The task is to pick from 15 crystals that contain gallium the one whose band gap comes within 0.07 eV of 0.85 eV. Calculations with G0W0@PBE in VASP 6.6.1 are run for one candidate at a time. The crystal structures used here had been relaxed beforehand with another method, PBEsol.

Each candidate is listed below together with its mean atomic mass, which is known beforehand.

```
candidate	structure	mean atomic mass (u)
Sc2GaInS6	Cm	46.7
Ga4SbAs2P	P-42m	72.7
Sc2AlGaS6	Cm	37.9
AlGaInAs3	Imm2	72.7
YGa3N4	P3m1	44.3
VGaO4	Cmmm	30.8
Ga4As3P	Pm	66.8
AlGaSbAs	P3m1	73.3
GaAlP2	Pmc2_1	39.7
MgGaSe2I	P2/m	75.8
Ga3InAs4	P-43m	78.0
Ga4InAs5	I-4	76.8
GaAl3As4	P-43m	56.3
Al2GaInS6	R3	43.1
YSc2GaN4	I4/mmm	38.1
```

For crystals that contain gallium, earlier results indicate that mean atomic mass and band gap mostly run against each other. A higher mean atomic mass tends to mean a smaller value of band gap, and we let this steer the search.

For GaAlP2, our first candidate, the result is 2.13 eV. This is too high, so we turn to a crystal with a higher mean atomic mass: AlGaSbAs, whose mean atomic mass is 73.3 u. It gives 1.01 eV. We are above the target and therefore move to a higher mean atomic mass. For Ga3InAs4, at 78.0 u, we find 0.87 eV. The result meets the condition, so this is the crystal sought, found after three runs.